A crystal with the wanted volume per atom among crystals of three elements

Goal: among 12 crystals of three elements, find one with a volume per atom of 12.0 Å³ (tolerance 0.8 Å³). Each candidate is calculated separately in VASP 6.6.1 at the r2SCAN level. Already available for all candidates is the mean atomic mass:

```
candidate,mean atomic mass (u)
LaAgO2 (R-3m),69.7
NbW2C3 (P6_3/mmc),82.8
AlGa2As3 (Pm),65.2
TiAl6W (Cmmm),49.2
RbCdCl3 (P6_3mc),60.8
Sn2SbBr (P-6m2),109.8
LiAlO2 (Pna2_1),16.5
ZnSiO3 (R32),28.3
Lu2InPd2 (P4/mbm),135.5
LaInO3 (Pnma),60.3
W6P5N (P-62m),106.0
NaZnN (half-Heusler),34.1
```

Earlier results for crystals of three elements show that those with a higher mean atomic mass mostly have a larger volume per atom. This guides the choice.

Run 1 is LaAgO2. Result: 19.4 Å³. The result is above target. Next comes NaZnN, whose mean atomic mass is lower at 34.1 u, and it gives 12.2 Å³. This is the crystal that was looked for, so the search stops here.